The aim of this search is the strain along [0001] under uniaxial stress that brings the Fermi velocity of Ti (P6/mmm) to 2.14 ×10⁵ m/s within 0.01 ×10⁵ m/s. All runs use LDA in FLEUR. The crystal structures used here had already been relaxed with r2SCAN before I ran these calculations. My runs are restricted to -1.5, -0.75, 0, +0.75 and +1.5 %.

At +0.75 % I get 2.28 ×10⁵ m/s. That is too high, but from one run I cannot yet say which way the setting should change. A second run at 0 % gives 2.24 ×10⁵ m/s. From a straight line through the two most recent points, the target should be near −1.88 %. Running at −1.5 %, the closest available setting, gives 2.14 ×10⁵ m/s. This is within the tolerance, so I stopped the search after three runs.